The formation energy of W3MoSe4S4 (Pm) and the share of Se replaced by Te that delivers it

At what share of Se replaced by Te does the formation energy of W3MoSe4S4 (Pm) reach -0.77 eV/atom, to within 0.01 eV/atom? Calculations with r2SCAN+D3(BJ) in GPAW answer the question. Any answer has to come from a short list, since runs are available at 0, 25, 50, 75 and 100 % and nowhere in between.

A first calculation at 50 % comes out at -0.70 eV/atom. This is above the target, but one run alone cannot say in which direction to move. A second run at 100 % gives -0.55 eV/atom. The linear estimate from the two latest runs is about 27 %. Running at 25 %, the nearest possible setting, gives -0.76 eV/atom. The result is within the tolerance, so the search finishes after three runs.